## Setting the band gap of ZnO (zinc blende) by varying the shear strain between [001] and [110]

Which shear strain between [001] and [110] gives ZnO (zinc blende) a band gap of 1.321 eV, allowing 0.007 eV? The answer comes from calculations with PBE+D4+U, run in VASP. Runs can only be done at 0, +1.8, +3.6 and +5.4 %. Nothing in between is available.

A first run at 0 % gives a value of 1.396 eV. With the first run at an extreme setting giving too high a value, there was only one way to go, and +3.6 % was run next, giving 1.336 eV. The target is still ahead in the same direction. At +5.4 %, the result is 1.300 eV. The search ends without a setting inside the tolerance. 1.321 eV falls between the results for +3.6 % and +5.4 %. Closest: +3.6 %, with 1.336 eV. Interpolating linearly between the two gives roughly +4.4 %.

All runs from this section appear below in the order of calculation.

| strain (%) | band gap (eV) |
|---|---|
| 0 | 1.396 |
| 3.6 | 1.336 |
| 5.4 | 1.300 |